Which of 11 crystals that contain gallium has an elastic constant C13 of 37 GPa, within 3 GPa, is settled here by calculating the candidates one after another with r2SCAN in the unnamed code.

For each candidate, the volume per atom is already known from earlier calculations and is given in the following table.

```json
[
  {"candidate": "AlGa3In2N6", "structure": "P3m1", "volume per atom (Å³)": 12.6},
  {"candidate": "AlGaAg2S4", "structure": "I-4", "volume per atom (Å³)": 21.4},
  {"candidate": "GaInSe3", "structure": "P6_3/mmc", "volume per atom (Å³)": 24.9},
  {"candidate": "Sr3TaGa3Si2O14", "structure": "P321", "volume per atom (Å³)": 13.2},
  {"candidate": "Ga2CS", "structure": "P6_3/mmc", "volume per atom (Å³)": 13.1},
  {"candidate": "AlGaInSb3", "structure": "P6_3mc", "volume per atom (Å³)": 31.1},
  {"candidate": "Sr2GaSbO6", "structure": "P4/mmm", "volume per atom (Å³)": 12.4},
  {"candidate": "GaIn2As2P", "structure": "P3m1", "volume per atom (Å³)": 25.7},
  {"candidate": "AlGaAg2Se4", "structure": "I-4", "volume per atom (Å³)": 24.7},
  {"candidate": "GaIn5SbAs5", "structure": "P3m1", "volume per atom (Å³)": 28.6},
  {"candidate": "Ba2GaSbO6", "structure": "P4/mmm", "volume per atom (Å³)": 13.3}
]
```

The choice of the next candidate draws on earlier results for crystals that contain gallium: there, a larger volume per atom mostly accompanies a lower elastic constant C13.

Starting with AlGaInSb3, the calculation gives 23 GPa.

Next comes GaIn5SbAs5, chosen for its smaller volume per atom of 28.6 Å³ because the last result was too low, and it yields 29 GPa.

According to a linear estimate from the last two results, the target lies at a volume per atom of about 25.3 Å³. Among those left, GaIn2As2P is nearest (25.7 Å³) and gives 35 GPa.

Here the tolerance is met, and this crystal is the one that was looked for.